Target: a substitution energy of 4.9 eV, within 0.2 eV. Candidates: 13 mercury-doped crystals. Each is calculated in turn with PBEsol, using the unnamed code.

Earlier calculations give the distance to the site's neighbours of each candidate:

```
candidate,crystal structure,defect,mean distance to neighbours (Å)
In2Si2O7,C2/m,"Hg-doped, cell of 33 atoms",2.31
ZnAg2SiS4,Pc,"Hg-doped, cell of 32 atoms",2.52
MgInAg2F7,Imma,"Hg-doped, cell of 44 atoms",2.32
AlGaIn2SbAs3,Pm,"Hg-doped, cell of 32 atoms",2.63
Ga2S3,Cc,"Hg-doped, cell of 40 atoms",2.52
In3Sb2P,P3m1,"Hg-doped, cell of 24 atoms",2.74
Al6GaP7,Cm,"Hg-doped, cell of 42 atoms",2.50
TaAlCo2,Heusler,"Hg-doped, cell of 32 atoms",2.65
Al5Mo,R-3c,"Hg-doped, cell of 48 atoms",2.84
ScTlS2,P6_3/mmc,"Hg-doped, cell of 32 atoms",3.11
In2CuAu3,P4mm,"Hg-doped, cell of 24 atoms",2.91
Al2In3As5,R3m,"Hg-doped, cell of 40 atoms",2.59
In2AsN,R3m,"Hg-doped, cell of 28 atoms",2.45
```

Earlier results for mercury-doped crystals show that those with a larger distance to the site's neighbours mostly have a lower substitution energy. This guides the choice.

First candidate: Hg-doped Al5Mo, with 0.9 eV.

Too low, so next a crystal with a smaller distance to the site's neighbours: Hg-doped MgInAg2F7, at 2.32 Å. It gives 4.4 eV.

Since the value is too low, the next candidate has a smaller distance to the site's neighbours: Hg-doped In2Si2O7, with 2.31 Å. Result: 4.8 eV.

With this result the target 4.9 eV is met, and this crystal is the answer.